## Finding the biaxial strain in the (110) plane that gives Ba2TiSnO6 (P4/mmm) a desired mean nearest-neighbour distance

We ask at which biaxial strain in the (110) plane the mean nearest-neighbour distance of Ba2TiSnO6 (P4/mmm) reaches 2.164 Å, within 0.001 Å, and answer this with rigid-ion Morse calculations in LAMMPS 22 Jul 2025. Runs are available at -2.25, -1.5, -0.75 and 0 % and at no other settings.

The first run, at 0 %, gives 2.173 Å.
The value so far is too high. Since stretching a crystal usually moves its atoms apart, the next run moved to -1.5 %, which gave 2.157 Å.
The linear estimate based on the last two runs is about -0.84 %. Running at -0.75 %, the nearest setting on offer, gives 2.164 Å.
This is close enough to 2.164 Å to satisfy the tolerance, and the search stops at this point.

We list the complete sequence of runs below, from first to last.

| strain (%) | mean nearest-neighbour distance (Å) |
|---|---|
| 0 | 2.173 |
| -1.5 | 2.157 |
| -0.75 | 2.164 |